# Selecting among crystals that contain nitrogen by elastic constant C11

Among 14 crystals that contain nitrogen, the one with an elastic constant C11 of 166.9 GPa, within 20.0 GPa, was sought by calculating one candidate after another with MACE-MPA-0 in MACE 0.3.16.

The following table gathers the formation energy of the candidates, taken from earlier calculations.

| candidate | structure | formation energy (eV/atom) |
|---|---|---|
| TaNb4C2N3 | P-6m2 | -0.69 |
| Zr2W3N5 | R-3m | -0.67 |
| VFe2N3 | P3m1 | -0.37 |
| GaInSbN | P3m1 | 0.07 |
| Sc3AlN4 | R-3m | -1.74 |
| Zr2CrN | P6_3/mmc | -0.59 |
| Sr3PN | Pm-3m | -0.80 |
| NbVN2 | P321 | -0.84 |
| ZrVCN | P4/mmm | -1.00 |
| HfTi2N3 | P-3m1 | -1.78 |
| Mn6PtRuN2 | P4/mmm | -0.30 |
| AlSbAsN | P3m1 | -0.05 |
| Zr4HfCN4 | R-3m | -1.61 |
| Zr2NbAl3N6 | P3m1 | -1.21 |

The choice of candidates was guided by a trend seen earlier for crystals that contain nitrogen: where the formation energy is higher, the elastic constant C11 is mostly lower.

1. The first candidate is Zr2NbAl3N6, whose elastic constant C11 comes out as 349.5 GPa.
2. Being too high, the result leads to Zr2CrN, a candidate with a higher formation energy of -0.59 eV/atom. Its calculation gives 187.9 GPa.
3. A linear estimate based on the last two results suggests a formation energy of about -0.51 eV/atom. The nearest remaining candidate is VFe2N3, at -0.37 eV/atom, with a result of 171.5 GPa.

That matches 166.9 GPa within the tolerance, so this crystal is the one being looked for.